We look for the strain along [010] under uniaxial stress that gives Cs2Tl2Br3Cl3 (Fmm2) a band gap of 0.69 eV, to within 0.01 eV, using PBEsol in SIESTA. The structures come from an earlier relaxation with r2SCAN, a different method from the one used here. We can run the calculations only at -1.6, -0.8, 0, +0.8 and +1.6 %.

Starting point 0 %. Result: 0.61 eV. Below target, direction unknown. Second run at +0.8 %: 0.66 eV. Drawing a straight line through the last two points puts the target near +1.28 %. At +1.6 %, the nearest option, we obtain 0.69 eV. That lies close enough to 0.69 eV, and the search ends after three runs.